## Screening crystals that contain bismuth for a given elastic constant C11

The aim is to find, among 10 crystals that contain bismuth, a crystal with an elastic constant C11 of 217.36 GPa, to within 5.00 GPa. Each candidate is calculated in turn with MACE-MPA-0 in MACE.

I start from the formation energies of the candidates, which earlier calculations provide:

```
candidate      structure  formation energy (eV/atom)
Al2Ga3Bi2P3          R3m                     −0.1620
AlGaBi2             P3m1                      0.0371
Zr2InBiTe2         P-4m2                     −0.5607
ScAl2BiO6          P-3m1                     −2.7298
Ca4BiPO             I4mm                     −1.6269
NaNb2BiO6           P4mm                     −2.1818
CsBi2        cubic Laves                     −0.2885
Li4GaIn2Bi          R-3m                     −0.2987
InAgBi2            P-6m2                      0.0593
Mn4Bi3As           P-6m2                      0.1043
```

Guide for the choice: in earlier results for crystals that contain bismuth, crystals with a higher formation energy have mostly had a lower elastic constant C11. First, CsBi2: 49.53 GPa. That is too low, so I turn to a crystal with a lower formation energy: NaNb2BiO6, at −2.1818 eV/atom. It gives 183.94 GPa. A linear estimate places the target at about −2.6526 eV/atom in formation energy. Among the remaining crystals, ScAl2BiO6 (−2.7298 eV/atom) is nearest. Its result is 214.19 GPa. That puts it within the tolerance of the target, so this is the crystal sought, found after three runs.